For GeSe2 (I-42d), the pressure is sought at which the mean nearest-neighbour distance equals 2.362 Å to within 0.002 Å. The calculations use PET-MAD-S 1.6 in UPET. Runs can be carried out at the following settings only: 0, 2, 4, 6 and 8 GPa.

The first run, at 0 GPa, gives 2.375 Å. The value obtained is too high. Physically, pressure usually brings the atoms closer together. The search accordingly proceeds to 2 GPa, with a result of 2.363 Å. This is within the tolerance, and the search ends here.